Finding the strain along a shortest lattice vector under uniaxial stress at which Bi2Te2S (single layer) reaches the wanted band gap

To see where the band gap of Bi2Te2S (single layer) comes to 0.774 eV within 0.008 eV, I varied the strain along a shortest lattice vector under uniaxial stress and calculated each case with PW91 in FLEUR. The structures themselves come from an earlier relaxation with PBE. The settings available to me are 0, +1.2, +2.4 and +3.6 %, and nothing in between.

The first calculation was at 0 %. It came out at 0.936 eV. The value from my first run was too high, and that run had used the last setting available in that direction. That left one side only, so I tried +2.4 % and got 0.838 eV. From a linear estimate based on the last two results, the target should lie near +4.0 %. I ran the closest available setting, +3.6 %, and got 0.769 eV. Close enough to the target, so I stopped here.